Among 12 crystals of four elements, I looked for one with an estimated Vickers hardness of 12.55 GPa (within 0.30 GPa), calculating the candidates one after another with PET-OMat-S in UPET.

The candidates and their bulk moduli, as obtained in earlier calculations, are as follows:

| candidate | structure | bulk modulus (GPa) |
|---|---|---|
| Si8Ge2SnC | Cm | 82 |
| AlIn4AsN4 | Imm2 | 105 |
| AlGa5Sb4As2 | Cm | 48 |
| In4As2PN | R3m | 58 |
| Al3Ga3Sb4As2 | Cm | 50 |
| Si4GeSn2C5 | Cm | 144 |
| Al2GaIn2N5 | R3m | 150 |
| AlGa2P2N | I-4m2 | 95 |
| Ga3AsPN | P3m1 | 80 |
| Al2BAsP2 | I-4m2 | 93 |
| AlIn6As5N2 | Cm | 61 |
| AlIn7Sb2P6 | Pm | 52 |

Since earlier results for crystals of four elements show that a higher bulk modulus mostly comes with a higher estimated Vickers hardness, that relation is used to decide which candidate to try. Si8Ge2SnC was calculated first and gives an estimated Vickers hardness of 7.76 GPa. The result is too low, so a crystal whose bulk modulus is higher comes next. That is Al2GaIn2N5 (150 GPa), which gives 12.69 GPa. This is the crystal we were looking for, so the search stops here.